Question: at which biaxial strain in the (001) plane does the density of SrTiO3 (cubic perovskite) reach 5.016 g/cm³, within 0.010 g/cm³? Answered with r2SCAN calculations in VASP. Runs are limited to 0, +1, +2 and +3 %.

Run 1 at 0 % yields 5.080 g/cm³. The value so far is too high. Since stretching a crystal usually lowers its density, the next setting is +1 %, which gives 5.009 g/cm³. This is within the tolerance, so the search ends.